It was to be found at which pressure the density of Y2GaInO6 (P-6m2) comes to 5.600 g/cm³, within 0.010 g/cm³. For this, calculations were run with revPBE in VASP. Runs can only be carried out at the following settings: 0, 1.5, 3 and 6 GPa.

A first run was made at 0 GPa and gave 5.481 g/cm³. So far the value is too low. The next setting, 1.5 GPa, was picked on the side indicated by the fact that pressure raises the density, and it gave 5.538 g/cm³. A straight line through the last two results gives about 3.1 GPa for the target. The nearest available setting is 3 GPa, which gave 5.594 g/cm³. This lies within the tolerance, and the search was stopped after three runs.